# Screening of bismuth-doped crystals for a specified substitution energy

Using LDA in CP2K, we calculated the substitution energy for one candidate at a time in order to find which of 14 bismuth-doped crystals reaches 3.986 eV within 0.100 eV.

Earlier calculations provide the distance to the site's neighbours of each candidate. These are collected in the following table.

| candidate | crystal structure | defect | mean distance to neighbours (Å) |
|---|---|---|---|
| Si7Ge | P3m1 | Bi-doped, cell of 32 atoms | 2.59 |
| ZrMo3Te8 | Pm | Bi-doped, cell of 24 atoms | 2.90 |
| SnPbTeS | R3m | Bi-doped, cell of 28 atoms | 3.00 |
| SnSeS | I4_1md | Bi-doped, cell of 24 atoms | 2.78 |
| SiSn2C | P-4m2 | Bi-doped, cell of 32 atoms | 2.51 |
| Sn3TeSe2 | P-3m1 | Bi-doped, cell of 24 atoms | 3.06 |
| GaS | R-3m | Bi-doped, cell of 52 atoms | 2.60 |
| MgPb2 | P-6m2 | Bi-doped, cell of 24 atoms | 3.32 |
| TiMoTe2Se2 | P3m1 | Bi-doped, cell of 24 atoms | 2.86 |
| MoSnS4 | P-6m2 | Bi-doped, cell of 24 atoms | 2.65 |
| Si5C3 | Pm | Bi-doped, cell of 32 atoms | 2.22 |
| Si4GeSn3 | P-43m | Bi-doped, cell of 32 atoms | 2.70 |
| Ge2Sn3 | R-3m | Bi-doped, cell of 30 atoms | 2.85 |
| Si7Sn | Amm2 | Bi-doped, cell of 32 atoms | 2.60 |

For bismuth-doped crystals, previous calculations indicate that those with a larger distance to the site's neighbours mostly have a lower substitution energy, and the next candidate was chosen on this basis.

Bi-doped Si4GeSn3 was calculated first, with a substitution energy of 1.202 eV. Since the value was too low, Bi-doped SiSn2C was calculated next, its distance to the site's neighbours of 2.51 Å being smaller. The result was 1.284 eV. The result lies below the target. The next candidate, Bi-doped Si5C3, has a smaller distance to the site's neighbours (2.22 Å) and gave 3.939 eV. This crystal thus satisfies the target of 3.986 eV and concludes the search.